## A crystal with a prescribed mean nearest-neighbour distance from among crystals that contain hafnium

Which of 8 crystals that contain hafnium reaches a mean nearest-neighbour distance of 2.95 Å, within 0.02 Å? To answer this, I computed the mean nearest-neighbour distance of one candidate at a time with MACE-MPA-0 in MACE. The following table lists the mean atomic mass, already known for every candidate.

```
candidate    structure  mean atomic mass (u)
ZrHf2MoN4         P3m1                    75
ZrHf3PC3          Pmmm                    87
SrLiLaHf3O9       P3m1                    61
HfTi2MoO8         P422                    42
Sr3HfTi2O9      P4/mmm                    45
HfSi4C5            I-4                    35
CaHf2PbO6          R3m                    70
HfTa            P4/mmm                   180
```

Earlier results for crystals that contain hafnium show that those with a higher mean atomic mass mostly have a larger mean nearest-neighbour distance. I used this trend to guide the choice of candidates.

My first calculation was for HfTi2MoO8, giving 1.95 Å.

Since the result is below the target, the next candidate was HfTa, with a higher mean atomic mass of 180 u. This gave 2.94 Å.

This crystal is therefore the one I was looking for.